## Matching a target bulk modulus within a set of crystals that contain magnesium

The question is which of 15 crystals that contain magnesium reaches a bulk modulus of 51 GPa within 5 GPa. Calculations with SevenNet-l3i5 in SevenNet address one candidate at a time.

Mean nearest-neighbour distance from earlier calculations, by candidate:

```
candidate           mean nearest-neighbour distance (Å)
MgSb2O6 (C2/m)                                   1.9650
MgGe2O5 (Cmcm)                                   1.8849
Mg5ZnSe6 (R3)                                    2.5506
Mg4SnPbO8 (F-43m)                                2.0578
MgZnIn4O8 (F-43m)                                2.1004
MgCdS2O8 (Amm2)                                  1.5944
Mg2SiGeN4 (Pc)                                   1.8718
MgZn4S5 (R3m)                                    2.3659
MgBePb2As4 (I-4)                                 2.4429
Mg2TeSe (P4/nmm)                                 2.7166
MgCdPb2Sb4 (I-4)                                 2.8913
MgCdGeSnO6 (R3)                                  2.0000
MgTaInC (P-6m2)                                  2.4280
MgZn2CdO4 (P3m1)                                 2.0172
Mg2Cd2TeSe3 (Pmm2)                               2.6537
```

The choice relies on earlier results for crystals that contain magnesium: where the mean nearest-neighbour distance is larger, the bulk modulus is mostly lower.

1. The first candidate is MgCdPb2Sb4, with a bulk modulus of 30 GPa.
2. Below target. Mg2TeSe, whose mean nearest-neighbour distance is smaller at 2.7166 Å, gives 44 GPa.
3. Linear estimate: target at mean nearest-neighbour distance ≈ 2.6292 Å. The closest remaining candidate, Mg2Cd2TeSe3 at 2.6537 Å, gives 41 GPa.
4. The value for Mg2Cd2TeSe3 departs from the target, against expectation from mean nearest-neighbour distance. Other factors matter. The search continues. Since the result is too low, I moved to Mg5ZnSe6, whose mean nearest-neighbour distance is smaller at 2.5506 Å. The result is 46 GPa.

This is the crystal that was sought. The search ends.